The search covers 8 films with (110) faces that contain fluorine, with the aim of finding an ionisation energy of 5.1 eV (tolerance 0.1 eV). Candidates were calculated one after another with PBE in SIESTA. For each candidate, the mean nearest-neighbour distance is available from earlier calculations and is given in the following table.

| candidate | crystal structure | film | mean nearest-neighbour distance (Å) |
|---|---|---|---|
| Li3Al3Cl2F10(110) | – | 9 Å, Cl at the surface | 1.7958 |
| K2AgF3(110) | – | 11 Å, Ag at the surface | 2.5415 |
| Cs2SiF6(110) | Fm-3m | 12.5 Å | 2.0386 |
| SrF2(110) | fluorite | 6.1 Å | 2.4721 |
| KF(110) | – | 11 Å, K at the surface | 2.6142 |
| K2NaF3(110) | – | 11 Å, Na at the surface | 2.4850 |
| LiAlF4(110) | – | 9 Å, F at the surface | 1.7395 |
| Li3Al3Br2F10(110) | – | 9 Å, Br at the surface | 1.8142 |

The choice of candidates relied on earlier results for films with (110) faces that contain fluorine, in which the ionisation energy is mostly lower where the mean nearest-neighbour distance is larger. Starting with SrF2(110), the ionisation energy comes out as 5.7 eV. To lower the result, a candidate with a larger mean nearest-neighbour distance was selected: KF(110), with 2.6142 Å. It gives 5.2 eV. This crystal is the one sought, and the search ends after two runs.